Finding a crystal with a given minimum direct gap among crystals that contain gallium

Among 10 crystals that contain gallium, we looked for a minimum direct gap of 1.12 eV, within 0.08 eV. The minimum direct gap was computed with r2SCAN in GPAW for one candidate at a time. We took the structures from earlier relaxations with r2SCAN+D3(BJ).

The table gives the mean atomic mass, known beforehand for all candidates.

| candidate | structure | mean atomic mass (u) |
|---|---|---|
| GaTlTeSe | R3m | 120.2 |
| AlGaBN3 | Cm | 24.9 |
| AlGa3B2N6 | Cm | 28.5 |
| Ga2SeS | P3m1 | 62.6 |
| GaS | P6_3/mmc | 50.9 |
| GaSe | P6_3/mmc | 74.3 |
| Al2Ga6TeSe7 | P3m1 | 72.0 |
| GaInTeSe | R3m | 97.8 |
| GaBN2 | Pmm2 | 27.1 |
| Ga3In5Te8 | P3m1 | 112.8 |

Among crystals that contain gallium, a higher mean atomic mass mostly goes with a smaller minimum direct gap, according to earlier results. This trend guided the search.

The first calculation, for GaBN2, gives 2.46 eV. The value is too high. The next candidate, Al2Ga6TeSe7, has a higher mean atomic mass of 72.0 u and gives 1.09 eV. Its value matches 1.12 eV within the tolerance, so this crystal is the one we looked for.